### The thickness of a film with (11-20) faces that gives ZnSiN2 (P3m1) a chosen surface energy

Runs with PBEsol in GPAW search for the thickness of a film with (11-20) faces that brings the surface energy of ZnSiN2 (P3m1) to 1.243 J/m², within 0.004 J/m². The available settings are 4.6, 6.1, 7.6 and 9.1 Å, and nothing in between can be run.

Run one: 4.6 Å, giving 1.501 J/m².

Already at an end of the range, the first run gave a value that is too high. That leaves settings on one side only. Next is 7.6 Å, which gives 1.231 J/m².

Between 4.6 Å and 7.6 Å the value crosses the target. A run at 6.1 Å, which lies between, gives 1.242 J/m².

That is within the tolerance of the target, so the search ends.